### Finding the strain along [001] under uniaxial stress that gives AlGa2In2As5 (Cm) a chosen band gap

At which strain along [001] under uniaxial stress does the band gap of AlGa2In2As5 (Cm) reach 0.19 eV, to within 0.01 eV? Calculations with PBE+D3(BJ) in GPAW are used to find out. All structures had first been relaxed with r2SCAN, and the calculations were then done on them. Only the settings 0, +0.5, +1 and +1.5 % are available for calculation.

The search starts at 0 %. The result there is 0.25 eV. With the first setting already at the limit of the range and its result too high, every remaining candidate lies on one side. Next in line is +1 %, with a result of 0.19 eV. That is close enough to the target to count, and the search ends here.